# Selecting from crystals of space group Cmmm by density

Which of 10 crystals of space group Cmmm has a density of 3.04 g/cm³ within 0.20 g/cm³? Density is calculated one candidate at a time with PBE in VASP 6.6.1. Already known mean atomic mass per candidate:

```
candidate	mean atomic mass (u)
Mn3AlN	41.2
Sc6H	38.7
HgSi4	62.6
LiSi2N2	18.2
AlH2	9.7
KNb3O	66.8
TaWC2	97.2
Al4O	24.8
NdBi2S3	109.7
Ga3InP4	56.0
```

Previous results for crystals of space group Cmmm mostly pair a higher mean atomic mass with a higher density, and candidates are chosen accordingly.

The first candidate, KNb3O, gives 4.26 g/cm³. Above the target, so a lower mean atomic mass is tried next. Ga3InP4, at 56.0 u, gives 5.10 g/cm³. For Ga3InP4 the value went the wrong way, so mean atomic mass is not the only factor. Continuing. Since the value is too high, we choose Al4O, with a lower mean atomic mass of 24.8 u. The calculation gives 2.61 g/cm³. The last two results, joined linearly, point to a mean atomic mass of about 30.2 u. Of those left, Sc6H is closest (38.7 u). Result 3.07 g/cm³. Done after four runs: Sc6H reaches 3.07 g/cm³.